# Biaxial strain in the (110) plane at which TaVTe8 (P422) attains the wanted maximum atomic spin moment

At which biaxial strain in the (110) plane does the maximum atomic spin moment of TaVTe8 (P422) come to 1.02 μB, within 0.02 μB? This is answered by PBE calculations carried out in VASP 6.6.1. The settings available for runs are limited to 0, +1.2, +2.4 and +3.6 %.

Starting at +2.4 %, the result is 0.90 μB. The value is too low. To find which way to go, a run at +1.2 % is made, giving 0.77 μB. From a straight line through the last two results, the target is expected at about +3.5 %. The run at +3.6 %, the nearest possible, gives 1.02 μB. With this, 1.02 μB is matched within the tolerance after three runs, and the search is closed.

A complete list of the runs, in chronological order, is given below.

```
strain (%)	max. spin moment of an atom (μB)
2.4	0.90
1.2	0.77
3.6	1.02
```